Dependence of the minimum direct gap of Sr2ZrSnO6 (I4/m) on strain along [001] under uniaxial stress

This section determines the strain along [001] under uniaxial stress for which the minimum direct gap of Sr2ZrSnO6 (I4/m) is 6.094 eV within 0.010 eV. All runs use HSE06@PBE in GPAW. The geometries were taken from earlier relaxations with PBEsol. Runs are available at -1.6, -0.8, 0, +0.8 and +1.6 % and at no intermediate or further settings.

Starting at 0 %, the calculated value is 6.045 eV.

The result is too low. A second run at -1.6 % is needed to see the direction of the change and gives 6.151 eV.

A linear estimate based on the last two runs gives -0.74 %. This is rounded to the nearest available setting, -0.8 %, which gives 6.096 eV.

The result is within the tolerance, which ends the search. In total, three runs were needed.